We search for the strain along [010] under uniaxial stress that brings the density of Ni3B (Pnma) to 8.481 g/cm³, with a tolerance of 0.006 g/cm³. Each run uses PBEsol in VASP. The calculations can be set up for the following settings and no others: -2.4, -1.2, 0, +1.2 and +2.4 %.

A first run at 0 % returns 8.528 g/cm³. It is known that stretching a crystal usually lowers its density. The value so far is too high, so the next run uses +2.4 %, with a result of 8.467 g/cm³. The results at 0 % and +2.4 % lie on either side of the target. The run at +1.2 %, between them, yields 8.497 g/cm³. The target of 8.481 g/cm³ falls between the results for +1.2 % and +2.4 %. These are neighbouring settings, and no setting between them is available. Neither result is close enough. The nearest is +2.4 %, with 8.467 g/cm³, and a straight line between the two results reaches the target at roughly +1.8 %.